For GeSn2C (P6_3mc), the biaxial strain in the (0001) plane is changed until the volume per atom comes to 21.47 Å³, within 0.05 Å³. Method: PBEsol. Program: the unnamed code. Runs are available only at -1, 0, +1 and +2 %.

At +2 %, the first run gives 22.45 Å³. The value so far is too high. Since stretching a crystal usually gives it more volume, the next setting is 0 %. It gives 21.79 Å³. A straight line through the two latest runs meets the target at about -1.0 %. At -1 %, the nearest setting, the run gives 21.47 Å³. This meets the target of 21.47 Å³. No further runs.